## Finding the share of Ta replaced by Zr that gives TaC (rock salt) a chosen mean nearest-neighbour distance

For TaC (rock salt), the mean nearest-neighbour distance is to reach 2.225 Å, within 0.006 Å. The share of Ta replaced by Zr needed for this is found with PBEsol calculations in VASP. Runs are available only at 0, 25, 50, 75 and 100 %.

At 100 %, the first run gives 2.336 Å. Too high a result at the end of the range leaves only one direction open. The first run gave such a result. The next run therefore uses 50 %. It yields 2.263 Å. A straight line through the last two runs reaches the target at about 24 %. The nearest setting available is 25 %. It gives 2.246 Å. The value moved toward the target but did not reach it. So the next run is at 0 %, further along. It gives 2.222 Å. This lies close enough to the target of 2.225 Å. The search stops after four runs. By interpolation between the runs, 2.225 Å itself would lie at about 3.1 %.